Target mean nearest-neighbour distance of Si2GeC (Cmm2): scan over strain along [001] under uniaxial stress

The task was to find the strain along [001] under uniaxial stress at which the mean nearest-neighbour distance of Si2GeC (Cmm2) reached 2.0725 Å, within 0.0006 Å. This was answered with calculations using r2SCAN in GPAW 26.7.0. Only the settings 0, +1, +2 and +3 % were accessible to the calculations.

The first run, at 0 %, gave 2.0640 Å. So far the value had been too low. It is established that stretching a crystal usually moves its atoms apart, so +1 % was chosen for the next run, and it gave 2.0680 Å. The last two runs, joined by a straight line, pointed to about +2.1 %. The next run was therefore made at +2 %, the nearest available setting, and gave 2.0723 Å. This met the requirement, and no further runs were made.